Let us find the biaxial strain in the (001) plane at which TiO2 (rutile) reaches a volume per atom of 10.85 Å³, to within 0.03 Å³. We try settings one at a time, calculating each with SevenNet at the SevenNet-0 level. For this exercise, a calculation can be done at 0, +1.2, +2.4 and +3.6 %, but not in between or beyond these values.

We start at 0 %. The result is 10.70 Å³.
The value so far is too low. Since stretching a crystal usually gives it more volume, the next setting should be +2.4 %. It gives 11.05 Å³.
The last two runs define a straight line that meets the target at around +1.0 %. At +1.2 %, the closest setting, we get 10.87 Å³.
We are within the tolerance now, and the search stops.